We look for the biaxial strain in the (001) plane at which the mean nearest-neighbour distance of MgZn2CdO4 (Amm2) equals 2.019 Å, allowing a tolerance of 0.002 Å. The answer comes from calculations with PBE in Quantum ESPRESSO 7.5. For this question, results exist at -2.4, -1.2, 0, +1.2 and +2.4 % only.

A first calculation at −2.4 % yields 1.993 Å. The value so far is too low. Since stretching a crystal usually moves its atoms apart, the next setting to try is 0 %, which gives 2.012 Å. Drawing a straight line through the last two points gives about +0.9 % for the target. The nearest setting we can use is +1.2 %. It gives 2.019 Å. This is close enough to 2.019 Å to stop, after three runs in total.

For reference, the runs described in this section are listed below in the order they were performed.

| strain (%) | mean nearest-neighbour distance (Å) |
|---|---|
| −2.4 | 1.993 |
| 0 | 2.012 |
| 1.2 | 2.019 |